The aim is a crystal among 10 crystals that contain silicon whose density is 6.03 g/cm³, within 0.20 g/cm³. The density is obtained with PBEsol in GPAW 26.7.0 for one candidate after another.

For each candidate, the mean atomic mass is known in advance:

| candidate | structure | mean atomic mass (u) |
|---|---|---|
| Zn2SiO4 | Pbam | 31.83 |
| ZrTiSi2Ge2 | F222 | 56.75 |
| ZrNbSi2 | Pmmm | 60.08 |
| Si2Ge2SnPb | Cm | 87.89 |
| Hf3PtSi4 | Pm | 105.36 |
| GeSiC2 | P6_3mc | 31.18 |
| NbSi2 | P6/mmm | 49.69 |
| Co3Pd2MoSi3 | Amm2 | 63.32 |
| Ti3PtSi4 | Pm | 56.38 |
| Pt4Si3Ge | R3m | 117.15 |

For crystals that contain silicon, earlier results link the mean atomic mass to the density: where the mean atomic mass is higher, the density is mostly higher. The choice of candidates follows this.

First, Hf3PtSi4 is calculated: 10.59 g/cm³.

With the value too high, the next candidate is ZrTiSi2Ge2, with a lower mean atomic mass (56.75 u). It yields 5.94 g/cm³.

This crystal satisfies the target, and no further candidates are needed.